### Finding the pressure that gives MgF2 (fluorite) a chosen density

The pressure is adjusted until the density of MgF2 (fluorite) lies within 0.020 g/cm³ of 3.667 g/cm³. Each run uses r2SCAN as implemented in the unnamed code. The calculations are available only at the following settings: 0, 4, 8 and 16 GPa.

The search begins at 0 GPa, which gives 3.469 g/cm³. The value obtained so far was too low. It is known that pressure raises the density. The next run therefore used 8 GPa, on the side this points to. It gave 3.679 g/cm³. This value is within the tolerance. The search ends after two runs.